For WMoN2 (Imm2), the biaxial strain in the (001) plane was sought at which the density equalled 12.12 g/cm³ to within 0.03 g/cm³. The density was calculated with PET-OMat-S using UPET. No settings other than 0, +1.2, +2.4 and +3.6 % could be used for the runs.

A first calculation was carried out at 0 % and gave 12.45 g/cm³. The current value was too high, and because stretching a crystal usually lowers its density, the search turned to the side this implied. At +1.2 % the result was 12.28 g/cm³. A linear estimate put the target at approximately +2.3 %. The closest setting that could be used was +2.4 %, where the result was 12.11 g/cm³. This value satisfied the tolerance set for the target, and the search finished after three runs in total.